### Finding the pressure at which Hf2SiGeO8 (I-4) reaches a chosen density

Calculations with PBEsol in VASP are used to find out which pressure brings the density of Hf2SiGeO8 (I-4) to 8.38 g/cm³, to within 0.02 g/cm³. It should be kept in mind that runs are possible only at 0, 3, 6 and 12 GPa.

Starting at 0 GPa, the calculated value is 8.19 g/cm³.

Because pressure raises the density, and the value at this point is too low, it makes sense to move to 6 GPa. This run gave 8.38 g/cm³.

The run at 6 GPa gives 8.38 g/cm³, which is close enough to 8.38 g/cm³. This took two runs.